The goal is a density of 6.14 g/cm³, within 0.20 g/cm³. We test 10 crystals with the rock-salt structure one by one, using revPBE in Quantum ESPRESSO 7.5.

The mean atomic mass is known for every candidate. It is listed below.

\begin{tabular}{lr}
\hline
candidate & mean atomic mass (u) \\
\hline
TiC & 29.94 \\
CaSe & 59.52 \\
InN & 64.41 \\
LaBi & 173.94 \\
ZnO & 40.69 \\
MgO & 20.15 \\
VC & 31.48 \\
NbC & 52.46 \\
SrS & 59.84 \\
LuS & 103.52 \\
\hline
\end{tabular}

This trend holds for crystals with the rock-salt structure in earlier results: a higher mean atomic mass mostly means a higher density. It guides the next choice.

The first candidate is MgO. Its density comes out at 3.40 g/cm³. Since the value is too low, we try InN. Its mean atomic mass of 64.41 u is higher. The result is 8.13 g/cm³. A straight line through the last two results puts the target at a mean atomic mass of about 45.79 u. Of the remaining candidates, ZnO comes nearest, at 40.69 u. It gives 6.53 g/cm³. The last two results suggest, by a linear estimate, a mean atomic mass of about 34.91 u. VC is closest among those left, at 31.48 u. It yields 5.77 g/cm³. The search ended without a match. The results so far and the search rule place the wanted mean atomic mass between 31.48 u and 40.69 u. No untried candidate falls in that range. The closest result was that of VC, at 5.77 g/cm³.